Among 10 crystals that contain aluminium, which one has a band gap of 0.416 eV? The tolerance is 0.050 eV. Candidates are calculated one after another with WC in GPAW 26.7.0. The geometries used here come from an earlier relaxation with PBEsol. Each candidate's mean atomic mass is already known. The table below shows these values.

| candidate | structure | mean atomic mass (u) |
|---|---|---|
| AlGaIn2N4 | Pm | 47.8 |
| AlFeNiIr | Pmmm | 83.4 |
| AlGa2InSb3P | P1 | 84.7 |
| Al2AsP | P3m1 | 40.0 |
| Al3Ga3PN5 | Cm | 32.6 |
| Al2SbAs | P-4m2 | 62.7 |
| AlCo4Ni2Pt | R-3m | 71.9 |
| InAlN2 | Cm | 42.5 |
| Al3InAs3P | Cm | 56.4 |
| Al4CoNiPt2 | I4mm | 77.0 |

Among crystals that contain aluminium, a higher mean atomic mass mostly goes with a smaller band gap. The search uses this rule to choose the next candidate. The calculation for Al3InAs3P comes first. It yields 1.336 eV. The target is lower than this result. A candidate with a higher mean atomic mass is therefore chosen. AlGa2InSb3P, at 84.7 u, gives 0.000 eV. From a linear estimate through the last two points, the target lies at a mean atomic mass of about 75.9 u. Al4CoNiPt2, at 77.0 u, comes closest and returns 0.000 eV. The value is below the target. The next candidate needs a lower mean atomic mass. Al2SbAs has 62.7 u and gives 0.643 eV. The target is estimated at a mean atomic mass of about 67.7 u by a straight line through the last two points, and AlCo4Ni2Pt, with 71.9 u, is the closest remaining choice. It gives 0.000 eV. After five runs, the screening stops without a suitable crystal. The wanted mean atomic mass should lie between 62.7 u and 71.9 u, given the results and the rule that guided the search. No candidate left to try falls inside this window. The nearest value came from Al2SbAs, with 0.643 eV.